## WSeS (P-3m1): the strain along [11-20] under uniaxial stress at which a target minimum direct gap is reached

It is to be determined at which strain along [11-20] under uniaxial stress a minimum direct gap of 1.99 eV ± 0.01 eV is obtained for WSeS (P-3m1). GFN1-xTB calculations are run in tblite for this. Only the settings -1, 0, +1 and +2 % can be used for the runs.

A first run at 0 % gives 2.06 eV. This is too high, and with one run it is not yet known which way to go. A second run is made at +1 %, giving 1.99 eV. This result is accepted, as it falls within the tolerance of the target. The search required two runs.